### Which thickness of a film with (110) faces brings the band gap of Li3As (Fm-3m) to its target value

At what thickness of a film with (110) faces does the band gap of Li3As (Fm-3m) come to 1.14 eV, within 0.02 eV? To answer this, we ran calculations with PBE in VASP 6.6.1 at a sequence of settings. The calculations could only be carried out at 6.5, 10.8, 15.2 and 19.5 Å, so the answer has to be read from these settings.

The search opened with a run at 6.5 Å, which gave 0.72 eV. Since the first result was too low and had come from a setting at the edge of the range, every remaining candidate lay on a single side of it. The search moved to 10.8 Å, and this run gave 0.99 eV. The last step went in the right direction but not far enough, so we continued further to 15.2 Å, which gave 1.13 eV. That is close enough to the target of 1.14 eV, and no further runs were needed.